This section determines the biaxial strain in the (001) plane at which CsOs2O6 (Fd-3m) has a volume per atom of 14.132 Å³, within 0.050 Å³, using r2SCAN in VASP 6.6.1. For this search, the permitted settings are -3, -1.5, 0, +1.5 and +3 % and no others.

A first run at 0 % results in 14.698 Å³.

So far the value is too high. Since stretching a crystal usually gives it more volume, the next setting lies on the side that corrects this, and -3 % gives 14.158 Å³. The target of 14.132 Å³ is met within the tolerance, and no further runs are needed.